At what thickness of a film with (11-20) faces does MgZnO2 (P3m1) reach a band gap of 2.22 eV, to within 0.01 eV? I run PBEsol calculations in VASP 6.6.1 to answer that. I can run the calculations at 4.9, 6.5, 8.2 and 9.8 Å and at no other settings.

Starting at 9.8 Å, I get a value of 2.05 eV. A value below the target came from the very first run, which used an extreme setting. Only the settings on the opposite side are left, and 6.5 Å is tried next, giving 2.22 eV. This meets the target 2.22 eV within the tolerance, so no further runs are needed.